## Determination of the biaxial strain in the (100) plane required for a target volume per atom in SiGeO4 (P2_12_12)

Calculations at the PBEsol level with VASP were used to find the biaxial strain in the (100) plane for which the volume per atom of SiGeO4 (P2_12_12) equals 8.71 Å³ to within 0.02 Å³. The available settings are restricted to -1.2, 0, +1.2 and +2.4 %.

A first run at 0 % gave 8.46 Å³.

The value obtained so far was too low. Since stretching a crystal usually gives it more volume, the search moved to +2.4 %, which gave 8.71 Å³.

This is within the tolerance, and the search was therefore ended.